This workflow looks for the biaxial strain in the (11-20) plane that brings the in-plane stress of ZnCu5 (P-3m1) to 3.6 GPa, allowing a deviation of 0.5 GPa, and answers the question with MACE-MPA-0 calculations in MACE 0.3.16. The available settings are -2.4, -1.2, +1.2 and +2.4 %, and runs at any other setting are not possible.

At −2.4 %, the starting point, the result is −5.3 GPa. The latest result is too low. The next setting is taken from the side indicated by the fact that more stretching needs more tensile stress, so the search proceeds to +1.2 %, where the value is 2.5 GPa. The last step moved the value in the right direction but not far enough, so the next run goes further, to +2.4 %, and gives 4.9 GPa. No available setting meets the tolerance. The target of 3.6 GPa lies between the results of the neighbouring settings +1.2 % and +2.4 %, but both miss it by too much. Of the two, +1.2 % comes closest with 2.5 GPa, and linear interpolation places the target at roughly +1.8 %.